The question here: at what share of Ga replaced by Al does the volume per atom of Ga2Pt (antifluorite) reach 17.213 Å³, within 0.010 Å³? We answer it with r2SCAN calculations in the unnamed plane-wave code. Calculations can be done at 0, 12.5, 50, 75 and 100 % and at no other settings.

The first run, at 12.5 %, gives 17.342 Å³.

The value is too high, and one run alone does not show the direction, so we add a run at 0 %. Result: 17.391 Å³.

A linear estimate from the last two points puts the target near 45 %, so we run at 50 %, the closest setting, and get 17.216 Å³.

That meets the target, so we stop after three runs.